We look for a crystal among 11 films with (10-10) faces whose surface energy is 1.8 J/m², to within 0.1 J/m². Each candidate is calculated in turn, using MACE-MPA-0 in MACE 0.3.16.

Earlier calculations provide one mean nearest-neighbour distance per candidate. The table lists these values.

| candidate | crystal structure | film | mean nearest-neighbour distance (Å) |
|---|---|---|---|
| ZrTa2C3(10-10) | P-3m1 | 5.5 Å | 2.0550 |
| Cr2AlC(10-10) | P6_3/mmc | 12.3 Å | 2.1062 |
| CoNi2Si6(10-10) | P-3m1 | 9.9 Å | 2.2950 |
| BP(10-10) | wurtzite | 8.3 Å | 1.9025 |
| Mg3Te2Se(10-10) | P6_3mc | 3.9 Å | 2.6241 |
| ZrOs2(10-10) | P6_3/mmc | 9.0 Å | 2.6519 |
| RhB(10-10) | NiAs type | 5.8 Å | 2.0248 |
| NaSrAs(10-10) | P-62m | 6.7 Å | 2.9752 |
| Ti3CN2(10-10) | P-3m1 | 5.2 Å | 1.9515 |
| TiCoSi(10-10) | P-62m | 20.6 Å | 2.4114 |
| HfN(10-10) | NiAs type | 8.1 Å | 2.2102 |

Earlier results for films with (10-10) faces show that those with a larger mean nearest-neighbour distance mostly have a lower surface energy. This trend guides the choice of candidates.

Candidate one is Ti3CN2(10-10). Its calculated surface energy is 3.2 J/m².

The value is above the target. The next candidate needs a larger mean nearest-neighbour distance. CoNi2Si6(10-10) has 2.2950 Å and gives 1.4 J/m².

A straight line through the last two results puts the target at a mean nearest-neighbour distance of about 2.2187 Å. Of the crystals left, HfN(10-10) comes nearest with 2.2102 Å, and it gives 1.8 J/m².

The target is reached with HfN(10-10), at 1.8 J/m². This took three runs.